Dependence of the mean nearest-neighbour distance of MgO (rock salt) on biaxial strain in the (001) plane

This section determines, by PBE calculations in Quantum ESPRESSO 7.5, the biaxial strain in the (001) plane for which the mean nearest-neighbour distance of MgO (rock salt) is 2.07 Å, within 0.01 Å. No settings other than -2.4, -1.6, -0.8 and 0 % are accessible to calculation.

The initial run is made at 0 % and gives 2.12 Å.
At this stage the result was too high. It is known that stretching a crystal usually moves its atoms apart. Accordingly, the search moved to -0.8 %, where the calculated value was 2.11 Å.
The previous step fell short of the target in the correct direction. A run further on, at -2.4 %, yields 2.07 Å.
As this is within the tolerance of the target value, no further runs were made. The search required three runs.